Crystals that contain gallium: search by band gap

Target: a band gap of 1.3 eV ± 0.1 eV, among 10 crystals that contain gallium. Each band gap is calculated individually with HSE03 in VASP. The crystal structures were relaxed beforehand with PBE. The candidates and their known mean atomic masses are listed here.

```
candidate  structure  mean atomic mass (u)
Ga2CdS4          I-4                  54.3
YGa2InO6          R3                  43.9
ScGaN2          Pmmn                  35.7
ScGaInN3        P3m1                  45.3
Al2GaInN4         Pm                  36.8
ScGaN2          R-3m                  35.7
Al2Ga3P5         R3m                  41.8
GaInAsP       Pmc2_1                  72.6
Ga3In2P5         R3m                  59.4
GaInSbAs3       P3m1                  88.5
```

Among crystals that contain gallium, a higher mean atomic mass has mostly gone with a smaller band gap in earlier results. The search uses this to pick candidates. The search begins with ScGaInN3, whose band gap is 1.7 eV. That is too high, so a crystal with a higher mean atomic mass comes next: Ga2CdS4, with a mean atomic mass of 54.3 u. It gives 3.0 eV. This runs against the rule of thumb. The result for Ga2CdS4 lies further from the target, so the mean atomic mass does not tell the whole story. Since the value is too high, we choose GaInSbAs3, whose mean atomic mass is higher at 88.5 u. The result is 0.0 eV. From a linear estimate, the target lies at a mean atomic mass of about 73.7 u. Among the candidates left, GaInAsP is closest with 72.6 u, giving 1.0 eV. Too low. The next candidate, Ga3In2P5, has a lower mean atomic mass of 59.4 u and gives 1.3 eV. It is the crystal that was looked for, found after five runs.